**Search over strain along [001] under uniaxial stress for a target band gap in Si (I-43m)**

For Si (I-43m), runs with PBE in VASP 6.6.1 search for the strain along [001] under uniaxial stress that brings the band gap to 1.129 eV, within 0.010 eV. At settings other than 0, +1.2, +2.4 and +3.6 %, no runs can be done.

A first calculation at +1.2 % returns 1.274 eV. Since the value is too high and a single run cannot tell the direction, +3.6 % is tried next, giving 1.130 eV. The target of 1.129 eV is met within the tolerance, and the search is complete after two runs.